A survey of crystals of space group I-4m2 in search of a wanted formation energy

To find a crystal among 10 crystals of space group I-4m2 whose formation energy is −0.5884 eV/atom, within 0.0100 eV/atom, we run r2SCAN+D3(BJ) calculations in VASP for one candidate at a time.

Earlier calculations give the mean nearest-neighbour distance for every candidate, as listed in the following table.

\begin{tabular}{lr}
\hline
candidate & mean nearest-neighbour distance (Å) \\
\hline
Al4GaAs3P2 & 2.404 \\
Al4GaSb2As3 & 2.515 \\
Al8Sb4AsP3 & 2.469 \\
AlGa2P3 & 2.353 \\
AlSb2P3 & 2.501 \\
Al4GaAs3N2 & 2.205 \\
In3Sb2As & 2.742 \\
Al3Sb2As & 2.572 \\
Al8Sb4As3P & 2.498 \\
Ge2CO2 & 1.830 \\
\hline
\end{tabular}

Earlier results for crystals of space group I-4m2 show that those with a larger mean nearest-neighbour distance mostly have a higher formation energy. This guides the choice of the next candidate.

The first candidate is Al3Sb2As, and its formation energy comes out as −0.3112 eV/atom. Since the result is too high, we move to AlGa2P3, whose mean nearest-neighbour distance of 2.353 Å is smaller. Its result is −0.5854 eV/atom. It matches the target of −0.5884 eV/atom, and the search stops with this crystal.